The question is at which thickness of a film with (11-20) faces the work function of Nb2CN (R-3m) reaches 3.70 eV, within 0.01 eV. Calculations with PBE in CP2K answer it. The structures used here come from an earlier relaxation with PBEsol. Runs are available only at 4.7, 6.3, 7.8 and 9.4 Å.

At 4.7 Å, the first run gives 3.99 eV. The starting setting was the most extreme one available. Its value exceeded the target. Settings on the far side do not exist, so the search moved the other way. With 6.3 Å, the value is 3.82 eV. The step went the right way. It did not reach the target, so 9.4 Å is next. It gives 3.70 eV. No further runs are needed. The tolerance is met.

Below is a table of all runs from this description, listed in order of execution.

```
thickness (Å),work function (eV)
4.7,3.99
6.3,3.82
9.4,3.70
```